# Finding the pressure that gives MgCdSeS (P3m1) the wanted band gap

Task: find the pressure at which the band gap of MgCdSeS (P3m1) reaches 1.88 eV, within 0.02 eV. Each trial is an AM05 calculation in SIESTA 5.4.2. For this exercise, the available settings are limited to 0, 1.5, 3 and 6 GPa.

We start at 0 GPa and obtain 1.79 eV.

Since the starting setting was an extreme one and its result came out too low, the search can only move in one direction. Trying 1.5 GPa gives 1.88 eV.

With this, the result is within the tolerance and we stop after two runs.